Which of 12 crystals of space group R3m has a transverse speed of sound of 1.856 km/s, within 0.070 km/s? The transverse speed of sound is calculated with MACE-MPA-0 in MACE, one candidate at a time. From earlier calculations, each candidate has a known volume per atom:

```
candidate   volume per atom (Å³)
Ge2PbC                      21.1
Ta2Nb2SiC3                  12.7
Zn3Cu2O5                    12.1
Ni2MoSi3                    13.9
Hf4TiCN4                    11.4
AlAgSeS                     24.2
CuGeAsS                     20.7
Ti5AlRuC3                   12.7
CoNi2Pd                     12.3
V2Ga2Fe3Co                  11.9
Mg2ZnBeTe4                  30.3
CaPt3PbO8                   14.3
```

The choice is guided by earlier results for crystals of space group R3m: where the volume per atom is larger, the transverse speed of sound is mostly lower.

For AlAgSeS, the first candidate, the transverse speed of sound is 1.567 km/s. Too low. Turning to a smaller volume per atom, the next candidate is Ge2PbC (21.1 Å³), which gives 1.808 km/s. That matches the target of 1.856 km/s, so this is the crystal the search was looking for. Total: two runs.